Using GPAW with r2SCAN, we determine the pressure at which the volume per atom of AgBr (rock salt) comes to 23.17 Å³, allowing a tolerance of 0.10 Å³. Runs are limited to 0, 1.5, 3 and 6 GPa, and no intermediate settings are available.

A first calculation is made at 1.5 GPa and gives 23.56 Å³. Physically, pressure lowers the volume per atom. As the value so far is too high, the next run was made with 6 GPa, which yields 21.97 Å³. A straight line through the last two runs reaches the target at about 2.6 GPa. The nearest available setting is 3 GPa, which gives 22.95 Å³. None of the available settings gives a result within the tolerance of the target value. The target, 23.17 Å³, lies between the results for 1.5 GPa and 3 GPa, which are adjacent settings. The closest result is 22.95 Å³, for 3 GPa, and a straight line between the two results meets the target at about 2.5 GPa.